For ZrNbO4 (P-4m2), we searched for the biaxial strain in the (001) plane that brings the mean nearest-neighbour distance to 2.0451 Å, allowing a deviation of 0.0020 Å, using r2SCAN as implemented in VASP. Runs are available at -1.5, -0.75, 0, +0.75 and +1.5 % and at no other settings.

A first run at 0 % returns 2.0532 Å. The value so far is too high. Since stretching a crystal usually moves its atoms apart, the next run moved to -1.5 %, which gave 2.0379 Å. From a straight line through the last pair of results, the target should be reached near -0.79 %. The nearest setting available to us is -0.75 %, and it yields 2.0455 Å. That result lies within the tolerance, and no further runs were needed. The search took three runs in total.